The biaxial strain in the (11-20) plane is varied until the volume per atom of Zr2TlC (P6_3/mmc) comes to 18.847 Å³, within 0.080 Å³. The runs use PET-OMAD-S in UPET 0.3.1. Only -3, -1.5, 0, +1.5 and +3 % are possible as settings for the runs.

The first setting is 0 %, and it gives 18.039 Å³.

So far the result is too low. It is known that stretching a crystal usually gives it more volume. This points to +3 % as the next setting, which gives 18.844 Å³. That lies within the tolerance around the target of 18.847 Å³. The search stops here.